# Finding the pressure that gives TaS2 (R-3m) a target Fermi velocity

Here we search for the pressure that brings the Fermi velocity of TaS2 (R-3m) to 7.78 ×10⁵ m/s within 0.02 ×10⁵ m/s, using M06-SX in VASP. Keep in mind that the structures were not relaxed with the same method: the relaxation was done with r2SCAN+D3(BJ). The available settings are 0, 2, 4 and 6 GPa, and no others can be used for a run.

The first run, at 0 GPa, gives 7.75 ×10⁵ m/s. With the first run at one end of the range giving too low a value, the search can only continue toward the other end. The next step is 4 GPa, which yields 7.89 ×10⁵ m/s. We now know the target falls between the results at 0 GPa and 4 GPa. At 2 GPa, a setting between them, we get 7.83 ×10⁵ m/s. Here the search ends without a match. The results for 0 GPa and 2 GPa lie on either side of 7.78 ×10⁵ m/s, and both are outside the tolerance. The better of the two is 0 GPa, at 7.75 ×10⁵ m/s. Linear interpolation puts the target at about 0.8 GPa.